This search finds the pressure for which LiZnP (half-Heusler) reaches a change in volume per atom of -10.446 %, with a tolerance of 0.400 %. Runs use PET-MAD-S 1.6 in UPET. The available settings are limited to 3, 6, 9 and 12 GPa. No other values can be run.

The first run, at 3 GPa, gives -4.088 %.

The first run already used a setting at the end of the range, and its value came out too high. That leaves only the settings on one side of it, so the next run uses 9 GPa. It gives -10.414 %. The target is met within the tolerance, which ends the search.